### Worked example: a target density of states near the Fermi level among crystals that contain ruthenium

Among 11 crystals that contain ruthenium, we seek a density of states near the Fermi level of 0.55 states/eV per atom, within 0.03 states/eV per atom. Each trial is one LAK calculation in VASP. A separate method, PBE, was used to relax the structures first.

The table below lists the mean atomic mass of each candidate, known in advance.

| candidate | mean atomic mass (u) |
|---|---|
| Nb3Ru2N5 (R-3m) | 55.1 |
| TaRuGePbO6 (F-43m) | 65.8 |
| Sc2RuBiO6 (R3) | 49.6 |
| FeNi4Ru3 (R-3m) | 74.2 |
| CoNiRuSi6 (Imm2) | 43.0 |
| Co3Ru3WMo (P-6m2) | 95.0 |
| RuGeO4 (Cmmm) | 39.6 |
| NiRu2 (CdI2 type) | 86.9 |
| FeRu (R-3m) | 78.5 |
| HfRuSn2O6 (C2/m) | 61.3 |
| CoCuRu (I4mm) | 74.5 |

For crystals that contain ruthenium, earlier results show that those with a higher mean atomic mass mostly have a higher density of states near the Fermi level, so the choice follows mean atomic mass.

1. We start with FeNi4Ru3: 0.86 states/eV per atom.
2. Too high, so the next pick has a lower mean atomic mass: HfRuSn2O6, 61.3 u, giving 0.17 states/eV per atom.
3. A straight line through the last two results puts the target at a mean atomic mass of about 68.4 u. Of the crystals left, TaRuGePbO6 comes nearest (65.8 u), and it gives 0.29 states/eV per atom.

The results so far and the rule guiding the search place the mean atomic mass of the wanted crystal between 65.8 u and 74.2 u. No untried candidate lies in this range, so the search ends without a match. The closest result was that of TaRuGePbO6, at 0.29 states/eV per atom.